For ZrHfTaNb2N5 (Imm2), the shear strain between [001] and [100] is sought at which the mean nearest-neighbour distance equals 2.195 Å to within 0.001 Å. The calculations use PET-OMat-S in UPET 0.3.1. Calculations are possible at 0, +1.2, +2.4 and +3.6 % and at no other settings.

Starting at 0 %, the result is 2.215 Å. Since the first run was made at an extreme setting and returned a value that was too high, the search can continue in one direction only. The next run used +2.4 % and gave 2.203 Å. A linear estimate through the two latest runs gives about +4.0 %. The run at the nearest setting, +3.6 %, yields 2.195 Å. The result lies within the tolerance of the target value, so the search is complete after three runs.